## Finding the pressure that gives GeBi4Te7 (P-3m1) a chosen maximum zone-centre phonon frequency without LO shift

Calculations with rVV10 in the unnamed plane-wave code are used to answer one question: at which pressure does GeBi4Te7 (P-3m1) reach a maximum zone-centre phonon frequency without LO shift of 145.71 cm⁻¹, within 1.00 cm⁻¹? Runs can only be made at 0, 2, 4 and 6 GPa.

At 0 GPa, the starting point, the value comes out as 138.43 cm⁻¹.

The opening run, at one extreme of the settings, fell short of the target. Because of this, only settings on one side are left. We try 4 GPa next and obtain 152.24 cm⁻¹.

The last two runs define a straight line. It meets the target at about 2.1 GPa, so we take the nearest setting, 2 GPa. The result is 145.43 cm⁻¹.

We are now within the tolerance, and the search is complete.

For reference, all of these runs are collected in the table that follows. They appear in the order in which they were carried out.

| pressure (GPa) | max. phonon at Γ, no LO shift (cm⁻¹) |
|---|---|
| 0 | 138.43 |
| 4 | 152.24 |
| 2 | 145.43 |